The question is at which biaxial strain in the (010) plane the mean nearest-neighbour distance of SrBiIO2 (Cmcm) reaches 2.564 Å, within 0.001 Å. I answered it with PBEsol calculations in SIESTA 5.4.2. At the moment the only settings I can compute are -1, -0.5, 0, +0.5 and +1 %.

I started at 0 %. That gives 2.555 Å. The current value is too low. The relevant fact here is that stretching a crystal usually moves its atoms apart. Following it, the next setting is +0.5 %. That run gives 2.560 Å. Drawing a straight line through the last two points puts the target near +0.90 %. The nearest setting I can use is +1 %. It gives 2.564 Å. This one is within the tolerance. The search is finished.